The effective hole mass of La4Y2O9 (C2/m) depends on the biaxial strain in the (100) plane. We look for the biaxial strain in the (100) plane that gives 1.48 mₑ, within 0.02 mₑ. For this we run PBEsol calculations in Quantum ESPRESSO. Only a fixed set of settings is available. These are -2.25, -1.5, -0.75 and 0 %.

A first run at 0 % gives 1.77 mₑ. The first run was made at an extreme setting. Its result was too high. That leaves only the settings on one side. The next choice is −0.75 %, which gives 1.61 mₑ. A linear estimate from the last two runs points to about −1.36 %. We take the nearest setting, −1.5 %. The result is 1.51 mₑ. The last step went the right way but not far enough. So we go further, to −2.25 %. It gives 1.43 mₑ. The settings −2.25 % and −1.5 % sit next to each other, and 1.48 mₑ lies between their results. The tolerance is not met by either. The nearest result is 1.51 mₑ, from −1.5 %. A straight line through both results crosses 1.48 mₑ at about −1.78 %.

The following table summarizes each run from the steps above. Rows appear in the order of the calculations.

| strain (%) | hole mass (mₑ) |
|---|---|
| 0 | 1.77 |
| −0.75 | 1.61 |
| −1.5 | 1.51 |
| −2.25 | 1.43 |